Matching a required volume per atom within crystals that contain yttrium

Sought: one of 15 crystals that contain yttrium with a volume per atom of 19.986 Å³, within 1.000 Å³. Candidates are calculated one at a time with r2SCAN+rVV10 in the unnamed plane-wave code.

Known mean atomic mass of the candidates:

```
candidate                 mean atomic mass (u)
YHO (Fddd)                                  35
YPbAsI2 (P-6m2)                            125
YNiSb (half-Heusler)                        90
YBiSeO2 (Cmcm)                              82
YPtSb (half-Heusler)                       135
YP5 (P2_1/m)                                41
YScInN3 (I4mm)                              48
Y7ScIn4N12 (I4/mmm)                         54
YZn3C2 (P6/mmm)                             52
Y3BiSe2O4 (Amm2)                            70
LaYNi2C4 (Pmm2)                             49
YPbPI2 (P-6m2)                             116
YAlO3 (cubic perovskite)                    33
Y2Si2O7 (P2_1/c)                            31
Y2InN3 (P4/mmm)                             56
```

Earlier results for crystals that contain yttrium show that a higher mean atomic mass mostly goes with a larger volume per atom. This guides the choice of candidates.

Y3BiSe2O4 is calculated first and gives 17.576 Å³. The value lies below the target, so YBiSeO2 is chosen for its higher mean atomic mass, 82 u. It yields 17.733 Å³. The result lies below the target, so YPbPI2 is tried next, as its mean atomic mass is higher (116 u). It gives 42.912 Å³. The last two results, joined by a straight line, suggest a mean atomic mass of about 85 u. The nearest candidate still available is YNiSb at 90 u. It gives 20.899 Å³. That is close enough to the target, and this crystal is the one looked for.